Which of the 12 sheets that contain boron has a band gap within 0.20 eV of 1.19 eV? I calculated the candidates in turn with rev-vdW-DF2, using VASP 6.6.1. The table below gives the mean nearest-neighbour distance of the candidates, taken from earlier calculations.

```json
[
  {"candidate": "BN", "form": "parallel, B over B", "mean nearest-neighbour distance (Å)": 1.45},
  {"candidate": "AlB5N6", "form": "single layer", "mean nearest-neighbour distance (Å)": 1.49},
  {"candidate": "BP", "form": "turned 180°, B over B", "mean nearest-neighbour distance (Å)": 1.85},
  {"candidate": "B2SeC", "form": "single layer", "mean nearest-neighbour distance (Å)": 1.74},
  {"candidate": "B3P2N", "form": "2 layers", "mean nearest-neighbour distance (Å)": 1.59},
  {"candidate": "InB2N3", "form": "2 layers", "mean nearest-neighbour distance (Å)": 1.57},
  {"candidate": "AlBCO", "form": "5 layers", "mean nearest-neighbour distance (Å)": 1.71},
  {"candidate": "BAs", "form": "5 layers", "mean nearest-neighbour distance (Å)": 1.96},
  {"candidate": "B2AsN", "form": "single layer", "mean nearest-neighbour distance (Å)": 1.60},
  {"candidate": "B2O3", "form": "4 layers", "mean nearest-neighbour distance (Å)": 1.37},
  {"candidate": "B2TeC", "form": "2 layers", "mean nearest-neighbour distance (Å)": 1.80},
  {"candidate": "BSb", "form": "turned 180°, Sb over a hollow", "mean nearest-neighbour distance (Å)": 2.02}
]
```

The choice of the next candidate is guided by earlier results for sheets that contain boron, in which a larger mean nearest-neighbour distance mostly coincided with a smaller band gap. Starting with AlB5N6, the result is 3.23 eV. That is too high, so the next candidate should have a larger mean nearest-neighbour distance: B2SeC, at 1.74 Å. It gave 0.64 eV. A linear estimate from the last two points places the target near a mean nearest-neighbour distance of 1.69 Å. The closest remaining candidate is AlBCO, at 1.71 Å, which yielded 0.00 eV. Contrary to the expected trend, AlBCO took the result further from the target. The mean nearest-neighbour distance alone does not decide the outcome. Since the result is below the target, I chose a crystal with a smaller mean nearest-neighbour distance, namely InB2N3 (1.57 Å), which gave 2.46 eV. A linear estimate from the last two results points to a mean nearest-neighbour distance near 1.64 Å. The closest remaining candidate is B2AsN, at 1.60 Å, which gives 1.16 eV. The result agrees with 1.19 eV, which identifies this crystal as the one sought.